**Identification of a crystal with a prescribed maximum gap near the Fermi level among point defects in crystals that contain antimony**

Among 9 point defects in crystals that contain antimony, a crystal with a maximum gap near the Fermi level of 0.583 eV within 0.020 eV is sought. The candidates are calculated one after another with PBEsol in Quantum ESPRESSO. As a starting point, the distance to the site's neighbours of each candidate, as determined in earlier calculations, is shown below.

| candidate | crystal structure | defect | mean distance to neighbours (Å) |
|---|---|---|---|
| Al4SbP3 | Cm | Pb-doped, cell of 32 atoms | 2.7218 |
| BSb | zinc blende | Ga-doped, cell of 54 atoms | 2.4769 |
| Sb2TeSe2 | – | 25% Si, sheet | 2.6658 |
| K2NbSbO6 | P4/mmm | Hf-doped, cell of 40 atoms | 2.0625 |
| Ta3SbO10 | Pmm2 | 5% F | 2.0339 |
| LiZn3SbO6 | R-3c | Cd-doped, cell of 44 atoms | 2.3243 |
| Al3Ga4SbAs6 | I-4m2 | 16.7% C | 2.1211 |
| Ti2AlNi2Sb | R3m | Zr-doped, cell of 24 atoms | 2.7743 |
| Na3Sb | P6_3/mmc | Mg-doped, cell of 24 atoms | 3.3273 |

In earlier results for point defects in crystals that contain antimony, crystals with a larger distance to the site's neighbours were mostly found to have a smaller maximum gap near the Fermi level, and this was taken into account in choosing the next candidate.

A value of 1.233 eV is found for the first candidate, Cd-doped LiZn3SbO6.

The result lies above the target. Accordingly, Mg-doped Na3Sb, whose distance to the site's neighbours of 3.3273 Å is larger, is calculated next and gives 0.301 eV.

To raise the result, a crystal with a smaller distance to the site's neighbours is selected: Zr-doped Ti2AlNi2Sb (2.7743 Å). Its calculation yields 0.495 eV.

Linear estimation based on the previous two results points to a distance to the site's neighbours of about 2.5235 Å. Accordingly, Ga-doped BSb, with 2.4769 Å, is calculated next, giving 0.589 eV.

This crystal meets the target within the tolerance and is thus the one being looked for.